For NbO (Pm-3m), I searched for the thickness of a film with (110) faces that gives a mean nearest-neighbour distance of 2.1032 Å within 0.0010 Å, using SevenNet-0 in SevenNet 0.13.0. There are no runs outside 7.9, 10.9, 13.8 and 16.8 Å, so intermediate settings cannot be checked.

A first run at 7.9 Å yields 2.0824 Å. Too low at the extreme setting means the remaining settings are all on one side. The next run uses 10.9 Å and returns 2.0902 Å. The change was in the right direction but too small. A run at 13.8 Å gives 2.0973 Å. That step went the right way but not far enough, so next is 16.8 Å: 2.1026 Å. The target was 2.1032 Å, and this result is within the tolerance, which ends the search.